The question was which of 14 films with (11-20) faces had an electron affinity of 3.25 eV, within 0.07 eV. We calculated the electron affinity one candidate at a time, with r2SCAN in the unnamed plane-wave code. Before these calculations, the structures were relaxed with PBEsol.

Each candidate had a band gap from previous calculations. These values are listed below.

| candidate | crystal structure | film | band gap (eV) |
|---|---|---|---|
| GaIn3N4(11-20) | R3m | 6.9 Å | 0.93 |
| SiGe2Sn(11-20) | P3m1 | 6.2 Å, H-capped | 2.10 |
| In4As2PN(11-20) | R3m | 6.1 Å | 0.80 |
| GaInAs2(11-20) | R3m | 10.4 Å | 1.05 |
| GaInSbAs(11-20) | P3m1 | 10.7 Å | 1.14 |
| Al2GaInP4(11-20) | R3m | 9.8 Å | 1.30 |
| Zn3Hg2S5(11-20) | R3m | 7.8 Å | 1.83 |
| ZnS(11-20) | R3m | 5.7 Å | 3.13 |
| ScZn2Te3H(11-20) | P-6m2 | 3.9 Å | 1.11 |
| Zr2AuIrSn2(11-20) | R3m | 4.5 Å | 0.26 |
| LaCoO3(11-20) | R-3c | 8.1 Å | 0.34 |
| ZnHgTeSe(11-20) | R3m | 4.3 Å | 1.92 |
| In5As3N2(11-20) | R3m | 7.9 Å | 0.59 |
| Al3Ga2SbAs4(11-20) | R3m | 6.1 Å | 0.39 |

Earlier results for films with (11-20) faces showed a pattern. Those with a larger band gap mostly had a smaller electron affinity. This guided the choice.

A first calculation on GaIn3N4(11-20) gave an electron affinity of 4.56 eV. Above the target. A crystal with a larger band gap was needed. We took ZnS(11-20) (3.13 eV), which gave 3.24 eV. That was within the tolerance, so this crystal was the one sought. No more crystals were tried.